We're looking through 13 crystals of four elements for a longitudinal speed of sound of 6.6 km/s, with a tolerance of 0.1 km/s. The longitudinal speed of sound of each candidate is calculated with MACE-MPA-0 in MACE as we go. For every candidate, we already know the mean atomic mass, listed here:

```
candidate    structure  mean atomic mass (u)
Ti4CrMoN6         C2/m                 35.29
Hf2SnPbO6       P4/mmm                 77.89
HfSi4Ge2C3       I-4m2                 47.21
TiCo6SiGe5        P6mm                 60.98
LaCdPO            R-3m                 74.57
BaSrAs4O12        P2/m                 39.81
Al2Ga2SbAs3         Pm                 67.49
Na4Mg4Sb3P          Cm                 48.79
NaSr2BrO6        Fm-3m                 37.41
TiAl2PbO6       P4/mmm                 40.50
CsLiTa2O6        Fm-3m                 59.77
ZrHfTiSe6         P3m1                 87.93
Co2PtRuSi8      P4/mmm                 53.22
```

Because earlier results for crystals of four elements show a higher mean atomic mass mostly paired with a lower longitudinal speed of sound, the mean atomic mass guides which candidate to try.

We start with Co2PtRuSi8, whose longitudinal speed of sound comes out as 5.8 km/s. Below the target. Next is TiAl2PbO6, whose mean atomic mass is lower at 40.50 u, giving 6.6 km/s. This is the crystal that meets 6.6 km/s, and we stop.